**Finding a crystal with a target band gap among crystals of space group R32**

Which of 13 crystals of space group R32 has a band gap of 2.27 eV, within 0.20 eV? To answer this, we run optB86b-vdW calculations in VASP, one candidate at a time. The crystal structures come from an earlier relaxation with PBE.

The following table gives the mean atomic mass for each candidate, which is known before the search.

```
candidate  mean atomic mass (u)
ScAlO3                     24.0
AlBiO3                     56.8
Zr3W3Bi2                  155.4
Zr3Mo3Bi2                 122.4
YAlO3                      32.8
BaAl2PbO6                  49.4
LaYAl2O6                   37.8
BaTiAl2O6                  33.5
SnO2                       50.2
BaHfAl2O6                  46.6
LuAlO3                     50.0
AlInO3                     38.0
GeO2                       34.9
```

Earlier results show a trend for crystals of space group R32. When their mean atomic mass is higher, their band gap is mostly smaller, so I let this guide the choice. We start with BaAl2PbO6, whose band gap comes out at 0.00 eV. With the result below the target, we turn to a lower mean atomic mass. The candidate ScAlO3 has a mean atomic mass of 24.0 u and gives 4.36 eV. We fit a straight line to the last two results and obtain a mean atomic mass of about 36.2 u for the target. The closest remaining candidate, GeO2 with 34.9 u, gives 2.93 eV. A straight line through the last two results places the target at a mean atomic mass of about 39.9 u. Of the remaining candidates, AlInO3 comes closest (38.0 u), and it gives 2.36 eV. The search stops here, after four runs, because this crystal meets the target closely enough.